Searching crystals that contain lead for a target band gap

Among 13 crystals that contain lead, we seek one with a band gap of 1.33 eV within 0.08 eV. The calculations use PBEsol as implemented in GPAW 26.7.0, one candidate at a time.

Previous calculations provide the formation energy for all candidates. The table below collects them.

```json
[
  {"candidate": "GePb3 (C2/m)", "formation energy (eV/atom)": 0.105},
  {"candidate": "Y2Pd2Pb (P4/mbm)", "formation energy (eV/atom)": -0.870},
  {"candidate": "Cs2SnPbI5Br (Pmmm)", "formation energy (eV/atom)": -1.187},
  {"candidate": "SrZrSnPbO6 (P4/mmm)", "formation energy (eV/atom)": -2.396},
  {"candidate": "HfFePb (P-62m)", "formation energy (eV/atom)": 0.112},
  {"candidate": "CaTi2PbO6 (R3m)", "formation energy (eV/atom)": -2.758},
  {"candidate": "ZrSi3Ge5Pb (P1)", "formation energy (eV/atom)": 0.124},
  {"candidate": "CsRbSnPbCl6 (P2/m)", "formation energy (eV/atom)": -1.515},
  {"candidate": "Pb2SbI (P3m1)", "formation energy (eV/atom)": -0.252},
  {"candidate": "Cs2SnPbBr5Cl (Amm2)", "formation energy (eV/atom)": -1.407},
  {"candidate": "CaMgPb2P4 (I-4)", "formation energy (eV/atom)": -0.141},
  {"candidate": "Ti5NiPb2B (Amm2)", "formation energy (eV/atom)": -0.226},
  {"candidate": "SiPb2C (R3m)", "formation energy (eV/atom)": 1.081}
]
```

Previous results on crystals that contain lead indicate that the band gap is mostly smaller where the formation energy is higher. The search relies on this trend.

We start with Y2Pd2Pb, which gives 0.00 eV.

Since the value is below the target, we try CaTi2PbO6, with a lower formation energy of -2.758 eV/atom. This gives 2.37 eV.

By a linear estimate, the target corresponds to a formation energy of about -1.930 eV/atom. CsRbSnPbCl6, at -1.515 eV/atom, is the nearest remaining choice. It yields 1.37 eV.

With this result inside the tolerance, the search identifies this crystal and stops.